Here the goal is a density of 12.297 g/cm³, to within 0.300 g/cm³, and the candidates are 10 crystals that contain tantalum. Using PBEsol in VASP, we calculate them one at a time.

The table below gives the mean atomic mass, which is known for all candidates:

| candidate | structure | mean atomic mass (u) |
|---|---|---|
| Ta3VN2 | P3m1 | 104 |
| Ta5Mo | Cmmm | 167 |
| TaCu6W | P-6m2 | 93 |
| BaSrTaAlO6 | F-43m | 53 |
| HfTa2Nb2N5 | I4mm | 80 |
| TaVWP3 | Cm | 85 |
| TaWMo2C4 | P-6m2 | 76 |
| TaMoCN | P3m1 | 76 |
| Ta6PtRh | P4/mmm | 173 |
| TaAlO4 | I4_1/a | 45 |

Earlier results for crystals that contain tantalum offer a useful guide: those with a higher mean atomic mass mostly have a higher density as well.

We start with Ta6PtRh, which comes out at 17.064 g/cm³. That is too high, so the next pick has a lower mean atomic mass: Ta3VN2, at 104 u. It gives 13.712 g/cm³. The value lies above the target. A crystal with a lower mean atomic mass should help, so TaVWP3 (85 u) is next, giving 9.847 g/cm³. A straight line through the last two results puts the target at a mean atomic mass of about 97 u. Of the crystals left, TaCu6W comes closest, at 93 u, and it gives 12.141 g/cm³. With this result, the search is over: this is the crystal we wanted, found after four runs.